The question addressed was at what share of Nb replaced by Ti the density of ZrNb3B8 (P6/mmm) would be 4.90 g/cm³, with a tolerance of 0.08 g/cm³. It was answered by a series of PET-OMat-S calculations in UPET. No settings other than 0, 33.3, 66.7 and 100 % could be used for the runs.

A first calculation was carried out at 66.7 % and gave 5.50 g/cm³. Being too high, the result called for a second run, since one run alone did not indicate the direction. At 0 %, the value was 6.60 g/cm³. Reversing the direction, the next run was made at 100 %, where the value was 4.92 g/cm³. The value was within the tolerance, so the search concluded after three runs.